### Matching a required Fermi velocity among crystals with the Heusler structure

Of 11 crystals with the Heusler structure, one is sought whose Fermi velocity comes to 1.746 ×10⁵ m/s, within 0.300 ×10⁵ m/s. Each candidate is calculated in turn with PBEsol in GPAW 26.7.0.

Each candidate's mean nearest-neighbour distance, as found in earlier calculations, appears in the table below.

\begin{tabular}{lr}
\hline
candidate & mean nearest-neighbour distance (Å) \\
\hline
InCo2Ge & 2.586 \\
CdNi2Ru & 2.580 \\
MnRh2Si & 2.570 \\
MgZn2Ag & 2.734 \\
LiAgPd2 & 2.675 \\
Li2MgIn & 2.873 \\
GaFe2Au & 2.603 \\
LiIn2Pd & 2.820 \\
NiRh2Sn & 2.650 \\
TiAlMo2 & 2.698 \\
NiPt2Ru & 2.622 \\
\hline
\end{tabular}

For crystals with the Heusler structure, earlier results link a larger mean nearest-neighbour distance to a higher Fermi velocity in most cases. The choice of the next candidate follows this trend.

First comes TiAlMo2. Its Fermi velocity is 2.999 ×10⁵ m/s.

This is too high, so the next candidate has a smaller mean nearest-neighbour distance: LiAgPd2, at 2.675 Å. It gives 3.308 ×10⁵ m/s.

Against the rule of thumb, LiAgPd2 moved the result away from the target. The mean nearest-neighbour distance alone does not decide the outcome. Since the value lies above the target, NiRh2Sn is chosen next for its smaller mean nearest-neighbour distance of 2.650 Å. It yields 1.871 ×10⁵ m/s.

This crystal meets the target of 1.746 ×10⁵ m/s within the tolerance and is the one that was looked for.